Finding a given longitudinal speed of sound among crystals of space group P2/m

A longitudinal speed of sound of 6.987 km/s, within 0.200 km/s, is sought among 16 crystals of space group P2/m. The longitudinal speed of sound of each candidate is obtained separately from a PBEsol calculation in VASP. The following table gives, for each candidate, the mean nearest-neighbour distance obtained in earlier calculations.

```
candidate	mean nearest-neighbour distance (Å)
GaInCu2O4	1.8921
Hf2GeSnO8	1.9929
Nb3W	2.7754
Y2Sc2AlInN6	2.2584
AlNiCu2	2.4802
CaY2Se4	2.8340
ScAlCu2O4	1.8711
NaSbTeSe	2.9754
YScIn2N4	2.3045
HfTiMo2	2.6841
SiGeSn2O8	1.8829
PtSnTe4	2.7620
YScInN3	2.3072
CaY2Te2Se2	2.8842
Mg4ZrSnO8	2.0363
TaNbMo2	2.7409
```

Earlier results for crystals of space group P2/m point to a tendency for the longitudinal speed of sound to be lower when the mean nearest-neighbour distance is larger, and the search makes use of this.

The calculation for PtSnTe4, the first candidate, yields a longitudinal speed of sound of 3.239 km/s. That is too low, so a crystal with a smaller mean nearest-neighbour distance is chosen next: ScAlCu2O4, whose mean nearest-neighbour distance is 1.8711 Å. It gives 7.073 km/s. The value is close enough to the target of 6.987 km/s, so the search ends with this crystal.